For BN (wurtzite), the strain along [1-100] under uniaxial stress is varied until the uniaxial stress comes to −25.1 GPa within 2.0 GPa. Runs use SIESTA with LDA. Calculations can be run at -2.4, -1.2, +1.2 and +2.4 % and at no other settings.

A first run at +2.4 % yields 22.0 GPa. It is known that more stretching needs more tensile stress. As the value so far is too high, −1.2 % is chosen next and yields −11.7 GPa. The last two runs give a linear estimate of about −2.6 %, so the next run is at −2.4 %, the nearest available setting. It gives −24.3 GPa. The tolerance is met, which completes the search after three runs.